**The volume per atom at which NbAs (zinc blende) has the wanted pressure**

Goal: find the volume per atom at which NbAs (zinc blende) has a pressure of 0.7 GPa (±0.3 GPa). All runs used r2SCAN in the unnamed code. Runs are only available at 21.544, 23.047, 23.698, 24.049, 24.219, 25.051 and 29.561 Å³.

First run at 23.047 Å³, result 5.5 GPa. Since a smaller volume means a higher pressure and the value so far is too high, 23.698 Å³ is the next setting to try. It gives 2.3 GPa. A linear estimate from the last two runs points to about 24.02 Å³, so I ran the nearest setting, 24.049 Å³: 0.8 GPa. This is within the tolerance, and the search is done.